## The biaxial strain in the (110) plane required for a given density of BeO (zinc blende)

The aim is to establish the biaxial strain in the (110) plane for which the density of BeO (zinc blende) lies within 0.01 g/cm³ of 2.97 g/cm³. To this end, runs at several settings were made with PBEsol in VASP 6.6.1. Calculations can be performed only at the following settings: -1, 0, +1 and +2 %.

Starting at 0 %, one obtains 3.02 g/cm³. At this stage the result is too high. It is known that stretching a crystal usually lowers its density, and the search therefore moves to +2 %, where the value is 2.92 g/cm³. According to a straight line through the last two points, the target lies at about +1.0 %. Of the available settings, +1 % is nearest. It yields 2.97 g/cm³. The deviation from the target is within the tolerance, and the search ends here.